Problem: find the pressure at which the mean nearest-neighbour distance of KEuHfWO6 (F-43m) reaches 2.118 Å within 0.001 Å. The mean nearest-neighbour distance is calculated with PBEsol in the unnamed plane-wave code. The set of permitted settings is restricted to 0, 1.5, 3, 4.5 and 6 GPa.

At 0 GPa the calculation yields 2.137 Å. The current result is too high, and pressure usually brings the atoms closer together. The search therefore moves to 1.5 GPa. Result: 2.132 Å.

A straight line through the last two runs reaches the target at about 5.7 GPa. The nearest available setting is 6 GPa, which gives 2.118 Å. With this result the target of 2.118 Å is reached within the tolerance, and the search stops.